Search among 9 crystals of space group I4/mmm for a maximum atomic spin moment of 0.89 μB (tolerance 0.10 μB). Each candidate run separately, PBEsol in the unnamed code.

Volume per atom for each candidate, from earlier calculations:

| candidate | volume per atom (Å³) |
|---|---|
| BaMnSn2 | 29.28 |
| Ba2CoAg2Se2O2 | 18.99 |
| NiCu2Ru | 11.78 |
| BaMnGe2 | 23.04 |
| GdAl8Fe4 | 14.25 |
| Ti2Co | 13.74 |
| TiIn2Co5N2 | 11.51 |
| BaMnPb2 | 30.97 |
| FePd4Pt3 | 14.47 |

The choice of candidates relies on earlier results for crystals of space group I4/mmm, in which a larger volume per atom has mostly come with a larger maximum atomic spin moment.

Ba2CoAg2Se2O2 first. Result 2.00 μB. Above target. The next candidate, FePd4Pt3, has a smaller volume per atom of 14.47 Å³ and returns 3.35 μB. Away from the target with FePd4Pt3, contrary to what volume per atom suggested. Continuing the search. Since the value exceeds the target, we turn to a crystal with a smaller volume per atom, TiIn2Co5N2 (11.51 Å³). Its result is 0.92 μB. That meets the target of 0.89 μB, so this crystal is the one looked for. Stopped after three runs.